A search among crystals of space group R-3m for a given mean nearest-neighbour distance

The search covers 11 crystals of space group R-3m. The goal is a mean nearest-neighbour distance of 2.1114 Å, within 0.0300 Å. Each candidate is calculated in turn with MACE-MPA-0 in MACE.

For all candidates the mean atomic mass is known in advance.

| candidate | mean atomic mass (u) |
|---|---|
| PtTe | 161.34 |
| K2Sn2O3 | 51.94 |
| SiC | 20.05 |
| Zr5Al2C3 | 54.61 |
| Ti2MnB6 | 23.95 |
| MgPd4O8 | 44.46 |
| GaIn4N5 | 59.90 |
| B4C | 11.05 |
| Mg6ZnO7 | 23.09 |
| NaVS2 | 34.51 |
| KLaO2 | 52.50 |

Earlier results on crystals of space group R-3m give a trend. Where the mean atomic mass is higher, the mean nearest-neighbour distance is mostly larger. The choice of candidate follows it.

1. Zr5Al2C3 goes first and gives 2.4397 Å.
2. Since this exceeds the target, the search moves to a lower mean atomic mass. B4C has 11.05 u and gives 1.6221 Å.
3. Joining the last two results with a straight line gives a target mean atomic mass of about 37.12 u. Next is NaVS2, the closest left at 34.51 u. It gives 2.5478 Å.
4. A straight line through the last two results reaches the target at a mean atomic mass near 23.45 u. The closest candidate still left is Mg6ZnO7 (23.09 u), which gives 2.1261 Å.

This is the crystal sought. The search took four runs.